We determine, with PBEsol calculations in the unnamed plane-wave code, the pressure that brings the mean nearest-neighbour distance of Al3Ni2Cu3 (P4mm) to 2.4024 Å within 0.0030 Å. The available settings are limited to 0, 5, 10 and 15 GPa.

The search begins at 0 GPa, with a result of 2.4615 Å. The value so far is too high. Since pressure usually brings the atoms closer together, the next setting is 10 GPa, which gives 2.4185 Å. From a linear estimate through the last two points, the target lies at about 13.7 GPa. The run at the nearest available setting, 15 GPa, gives 2.4003 Å. This run is within the tolerance, and the search concludes after three runs.